The aim is to find, among 8 crystals that contain germanium, one with a volume per atom of 14.24 Å³, to within 0.40 Å³. The volume per atom is calculated with PBE+U in VASP 6.6.1, one candidate at a time.

Listed below is the mean atomic mass of each candidate, known beforehand.

<table>
<tr><th>candidate</th><th>structure</th><th>mean atomic mass (u)</th></tr>
<tr><td>ScMnGe2O7</td><td>Cmme</td><td>32.5</td></tr>
<tr><td>Ba2FeGe2O7</td><td>P-42_1m</td><td>49.0</td></tr>
<tr><td>Zn7FeGe4O16</td><td>P-1</td><td>37.9</td></tr>
<tr><td>EuGa2Ge4</td><td>Cmcm</td><td>83.1</td></tr>
<tr><td>Sr2CoGe2O7</td><td>P-42_1m</td><td>41.0</td></tr>
<tr><td>GdNi9Ge2</td><td>I4_1/amd</td><td>69.2</td></tr>
<tr><td>LiGd2SiGe2</td><td>Pnnm</td><td>82.5</td></tr>
<tr><td>MgGeP2</td><td>I-42d</td><td>39.7</td></tr>
</table>

For crystals that contain germanium, earlier data link a higher mean atomic mass to a larger volume per atom in most cases, and this steers the selection.

Candidate one is MgGeP2: 22.67 Å³.

Too high, so the search moves to a lower mean atomic mass and takes ScMnGe2O7, with 32.5 u. The result is 11.03 Å³.

A straight line through the last two results puts the target at a mean atomic mass of about 34.5 u. Of those left, Zn7FeGe4O16 comes nearest (37.9 u) and gives 11.99 Å³.

Search closed without a match. On the results so far and the rule guiding the search, the wanted crystal should have a mean atomic mass between 37.9 u and 39.7 u, but none of the untried candidates falls within that range. The nearest result was that of Zn7FeGe4O16, at 11.99 Å³.